# Matching the band gap of AlP (zinc blende) to a target through the thickness of a film with (110) faces

We searched for the thickness of a film with (110) faces that brings the band gap of AlP (zinc blende) to 1.33 eV within 0.01 eV, using revPBE+D3(BJ) in VASP 6.6.1. Structures were relaxed beforehand with PBE. Runs are available only at 3.9, 7.8, 11.7 and 15.6 Å.

A first calculation at 7.8 Å yields 1.50 eV.

Since the value is too high and one run leaves the direction open, we test 11.7 Å and get 1.33 eV. That matches 1.33 eV within tolerance, so the search stops here, after two runs.